**Selecting a crystal with a target net spin moment per atom from crystals of space group Pmm2**

We searched 9 crystals of space group Pmm2 for a crystal whose net spin moment per atom equals 0.58 μB to within 0.05 μB, calculating one candidate at a time with PBE in the unnamed plane-wave code.

For each candidate, the density of states near the Fermi level was already available from earlier calculations and is listed here.

| candidate | DOS within 0.2 eV of the Fermi level (states/eV per atom) |
|---|---|
| NbCo2Ni | 0.90 |
| TaCo2Ni | 0.84 |
| Fe3Co5 | 0.87 |
| CoNiSn2 | 0.57 |
| MnCo2Ni | 1.47 |
| MnNi2Pt | 0.88 |
| CoNiGe2 | 0.47 |
| ScHf2V | 1.10 |
| CoNiSi2 | 0.36 |

For crystals of space group Pmm2, previous results indicated that a higher density of states near the Fermi level was mostly accompanied by a larger net spin moment per atom. This trend was used to choose the next candidate.

For CoNiGe2, the first crystal calculated, the result was 0.10 μB.

As the last result was too low, the search moved to a higher density of states near the Fermi level and took CoNiSn2 (0.57 states/eV per atom), giving 0.11 μB.

The result was too low, so a crystal with a higher density of states near the Fermi level was chosen next: TaCo2Ni, with a density of states near the Fermi level of 0.84 states/eV per atom. It gave 0.56 μB.

This crystal met the requirement, and the search ended after three runs.